**Locating a target volume per atom for HfNiGe (half-Heusler) by scanning the biaxial strain in the (001) plane**

The target is a volume per atom of 16.64 Å³ (within 0.04 Å³) for HfNiGe (half-Heusler). Calculations with PET-OMat-S in UPET 0.3.1 locate the required biaxial strain in the (001) plane. Within this study, simulations are restricted to -3.6, -2.4, -1.2 and 0 %.

Starting from -2.4 %, the result is 16.14 Å³.

Physical reasoning sets the next step: stretching a crystal usually gives it more volume. As the value is too low, the search continues at 0 % and obtains 16.65 Å³.

This value is within the tolerance, and the search stops here after two runs.